At which pressure does the lattice parameter a of LaLuAl2O6 (P-3m1) come to 3.5431 Å, within a tolerance of 0.0070 Å? Calculations with r2SCAN, carried out in VASP, are used to answer this. Runs were possible at 0, 5, 10, 15 and 20 GPa only, and the discussion below is confined to these settings.

The first calculation, at 15 GPa, gives 3.4285 Å.

At 5 GPa, the calculation gives 3.4980 Å. This setting was selected because the preceding value was too low and because pressure usually shortens the lattice parameters.

A linear estimate based on the last two runs places the target near −1.5 GPa. The closest setting that can be used is 0 GPa, and there the result is 3.5405 Å.

With this result, the target of 3.5431 Å is met within the tolerance, and the search concludes after three runs.